## Finding the biaxial strain in the (10-10) plane at which TiOsP (P-62m) reaches a target density

The question: at which biaxial strain in the (10-10) plane does the density of TiOsP (P-62m) reach 10.852 g/cm³, within 0.020 g/cm³? We answer it with PET-OMat-S calculations in UPET. Runs are possible only at -3, -2, -1 and 0 %.

At 0 %, the first run gives 10.595 g/cm³.

The value so far is too low. Since stretching a crystal usually lowers its density, the next setting is −2 %. It gives 10.863 g/cm³. This is within the tolerance. The search ends after two runs.